I searched for the strain along [100] under uniaxial stress at which the minimum direct gap of Hf2GeSnO8 (Immm) is 1.916 eV, give or take 0.010 eV, using PBEsol in VASP. Only -2.4, -1.2, 0, +1.2 and +2.4 % are available as settings for these runs.

Starting at 0 %, the calculation gave 1.978 eV. Since the value was too high and a single run gives no direction, I tried -2.4 % next and got 2.088 eV.

Drawing a straight line through the last two results puts the target near +1.4 %, so I went to the closest setting, +1.2 %, and got 1.918 eV. That was close enough, so the search ended after three runs.